The aim was to find the strain along [0001] under uniaxial stress at which the maximum zone-centre phonon frequency without LO shift of Si3N4 (P6_3/m) reached 1022.8 cm⁻¹, within 2.0 cm⁻¹. This was done with PET-OMAD-S+D3(BJ) calculations in UPET. Runs were possible at 0, +0.75, +1.5 and +2.25 % and at no intermediate or further settings.

Starting at 0 %, the first result was 1042.9 cm⁻¹. Since the first run was at the limit of the range and gave too high a value, every remaining candidate lay on one side of it. The following run used +0.75 % and returned 1034.7 cm⁻¹. A straight line through the last two runs reached the target at about +1.84 %. The nearest available setting was +1.5 %, which gave 1026.9 cm⁻¹. That step moved towards the target without reaching it, and a run further on, at +2.25 %, gave 1019.4 cm⁻¹. No setting met the tolerance. The neighbouring settings +1.5 % and +2.25 % bracketed the target of 1022.8 cm⁻¹, and the nearer result came from +2.25 %, at 1019.4 cm⁻¹. Linear interpolation between them placed the target at about +1.91 %.